**Which biaxial strain in the (0001) plane brings ZnS (P6_3mc) to the wanted mean nearest-neighbour distance**

The question was at which biaxial strain in the (0001) plane the mean nearest-neighbour distance of ZnS (P6_3mc) reaches 2.326 Å, within 0.001 Å. I answered it with PBEsol calculations in GPAW 26.7.0. Only -1.6, -0.8, 0, +0.8 and +1.6 % are available as settings for these runs.

First I tried −0.8 % and got 2.309 Å. With the current value too low, and given that stretching a crystal usually moves its atoms apart, the sensible next step was 0 %. It produced 2.318 Å. A linear estimate from the last two runs gives about +0.71 %. Running at +0.8 %, the nearest setting available, gave 2.324 Å. That went the right way but not far enough, so I went further, to +1.6 %. It gave 2.326 Å. That was close enough, so the search ended after four runs.